# The Fermi velocity of crystals that contain lithium and the search for a prescribed value

A Fermi velocity of 10.473 ×10⁵ m/s, within 0.300 ×10⁵ m/s, is to be found among 11 crystals that contain lithium. Calculations with WC in Elk are carried out for one candidate at a time. The structures used here had previously been relaxed with PBEsol. The table below lists the known mean atomic mass of each candidate.

\begin{tabular}{lr}
\hline
candidate & mean atomic mass (u) \\
\hline
LiAl (Fd-3m) & 17.0 \\
LiZn (Fd-3m) & 36.2 \\
LiAlAgAu (F-43m) & 84.7 \\
LiCdAg2 (Heusler) & 83.8 \\
LiGaInPt (F-43m) & 96.6 \\
LiPd2Sn (Heusler) & 84.6 \\
NaLi3 (Fm-3m) & 11.0 \\
LiNiSO (R3m) & 28.4 \\
LiGaCdPt (F-43m) & 96.0 \\
LiFe3 (Cu3Au type) & 43.6 \\
LiCd (Fd-3m) & 59.7 \\
\hline
\end{tabular}

For crystals that contain lithium, a higher mean atomic mass has mostly been found to go with a higher Fermi velocity in earlier results, and the choice of the next candidate is guided accordingly.

A value of 11.847 ×10⁵ m/s results for LiCdAg2, the first candidate. Since the value exceeds the target, a candidate with a lower mean atomic mass is chosen, namely LiCd (59.7 u). The calculation yields 10.332 ×10⁵ m/s. This crystal meets the target of 10.473 ×10⁵ m/s within the tolerance and is thus the one that was sought. The search required two runs.